### Tuning La2Y2Si3 (P-6m2) to a chosen volume per atom by varying the pressure

Using UPET 0.3.1 with PET-OMAD-S, we search for the pressure at which La2Y2Si3 (P-6m2) has a volume per atom of 29.70 Å³, to within 0.10 Å³. Runs can be done at 0, 1.5, 3 and 4.5 GPa, but not at any setting in between or beyond.

We start at 4.5 GPa and get 28.29 Å³.

The value we have is too low, and we know that pressure lowers the volume per atom. That points us to 3 GPa. This run gives 28.96 Å³.

From a straight line through the two latest results, the target should be reached at about 1.3 GPa. Running at 1.5 GPa, the nearest option, gives 29.69 Å³.

That meets the target of 29.70 Å³. The search is complete after three runs.